The task in this exercise is to find the biaxial strain in the (0001) plane that brings the mean nearest-neighbour distance of Zr3Mo3Si2 (R32) to 2.603 Å, to within 0.001 Å, using PET-OMAD-S as implemented in UPET. Calculations are available only at the following settings: -2, -1, 0, +1 and +2 %.

Starting at 0 %, the calculation yields 2.607 Å. So far the result is too high. We know that stretching a crystal usually moves its atoms apart. Following that, the next run uses −2 % and yields 2.590 Å.

The results at −2 % and 0 % bracket the target. At −1 %, in between, we obtain 2.603 Å. We have reached the target of 2.603 Å within the tolerance, so we stop.